Which of 10 crystals that contain bismuth has a formation energy of -1.12 eV/atom, within 0.04 eV/atom? We calculate the formation energy with PBEsol+D3 in SIESTA 5.4.2, one candidate at a time.

Earlier calculations give the volume per atom of each candidate:

| candidate | structure | volume per atom (Å³) |
|---|---|---|
| Bi2Te2Se | R-3m | 31.30 |
| InBiTeSe2 | R3m | 27.33 |
| Bi2Sb2Te3Se3 | Pm | 29.74 |
| BiSbS3 | R3m | 23.85 |
| KBiO3 | R-3 | 17.30 |
| BiSbTe3 | R3m | 32.18 |
| AlIn4BiP4 | Cm | 26.32 |
| AgBiPCl | R3m | 22.42 |
| BiSbSe3 | R3m | 26.83 |
| LiBiO3 | R-3c | 12.16 |

Earlier results on crystals that contain bismuth point to a trend: where the volume per atom is larger, the formation energy is mostly higher. This trend guides the choice.

Our first choice, BiSbTe3, yields -0.18 eV/atom.

The value is too high. Next comes KBiO3 (R-3), whose volume per atom of 17.30 Å³ is smaller, and it gives -1.24 eV/atom.

The value is too low. Next comes AgBiPCl, whose volume per atom of 22.42 Å³ is larger, and it gives -0.26 eV/atom.

The three runs do not produce a match. We expect the wanted crystal to have a volume per atom between 17.30 Å³ and 22.42 Å³, based on the results so far and the guiding rule, yet no untried candidate falls between these values. The closest result remains -1.24 eV/atom, for KBiO3 (R-3).